Searching crystals that contain indium for a wanted mean nearest-neighbour distance

The goal here is to find, among 10 crystals that contain indium, one with a mean nearest-neighbour distance of 2.42 Å, within 0.03 Å. Candidates were calculated one after another with PBE in VASP. The mean atomic mass of every candidate is already known and is listed below.

```
candidate	mean atomic mass (u)
ScAl2InN4 (P-42m)	33.72
Al2In3As3P2 (R3m)	68.51
In5PS4Cl2 (Amm2)	67.02
ScGaInN3 (P2_1/m)	45.25
Ga2In5Sb7 (R3m)	111.85
Hf3InN4 (Pm-3m)	88.29
AlGa2InSe6 (Cm)	75.51
In2PN (R3m)	68.66
Ga4In4TeSe6S (Amm2)	85.73
InB5N6 (Cm)	21.08
```

Within crystals that contain indium, the mean atomic mass and the mean nearest-neighbour distance have mostly risen together in earlier results: a higher mean atomic mass, a larger mean nearest-neighbour distance. That helps decide where to look. The first candidate is Ga2In5Sb7, whose mean nearest-neighbour distance comes out at 2.80 Å. Above the target, so the search turns to a lower mean atomic mass. For Ga4In4TeSe6S, with a mean atomic mass of 85.73 u, the result is 2.63 Å. Drawing a straight line through the two most recent results gives a mean atomic mass of roughly 53.46 u. Among those left, ScGaInN3 (45.25 u) is nearest, and its result is 2.21 Å. A straight line through the last two results puts the target at a mean atomic mass of about 65.49 u. Of the crystals left, In5PS4Cl2 comes nearest (67.02 u), and it gives 2.61 Å. Result: none. Judging by the results so far and the search rule, the mean atomic mass of the wanted crystal should be between 45.25 u and 67.02 u. No candidate left to try has a mean atomic mass in that range. The best result, 2.61 Å, belongs to In5PS4Cl2.